Question: at which strain along [1-100] under uniaxial stress does the volume per atom of MoN (NiAs type) reach 10.00 Å³, within 0.01 Å³? Calculations with PBE in VASP 6.6.1 are used to find out. Calculations are limited to -1.5, 0, +1.5 and +3 %.

At +1.5 % the result is 10.16 Å³.

So far the value is too high. Known from physics: stretching a crystal usually gives it more volume. Next run uses -1.5 % and gives 10.00 Å³. Close enough to 10.00 Å³. Stopped after two runs.